Calculations with PBEsol in the unnamed code were used to find which of 9 crystals of space group R-3m has a volume per atom of 14.801 Å³, within 0.600 Å³. We calculated one candidate at a time.

The mean atomic mass of each candidate is already known and is listed below.

```
candidate  mean atomic mass (u)
GeSnO2                    55.83
Pd5Pt3                   139.67
NbAlC2                    35.98
TaAlC2                    57.99
VAlC2                     25.49
HfTiC2                    62.59
GaTlSe2                  108.01
SnPb6S7                  113.31
V4C3O                     31.98
```

Among crystals of space group R-3m, a higher mean atomic mass mostly goes with a larger volume per atom, according to earlier results. We use this to guide the search.

VAlC2 was calculated first and gave a volume per atom of 9.051 Å³.

With the result below the target, we turned to HfTiC2, whose mean atomic mass of 62.59 u is higher. It yielded 11.078 Å³.

A straight line through the last two results puts the target at a mean atomic mass of about 130.73 u. Of the remaining candidates, Pd5Pt3 comes nearest, at 139.67 u, and it gave 14.691 Å³.

It is therefore the crystal that was looked for. The search required three runs.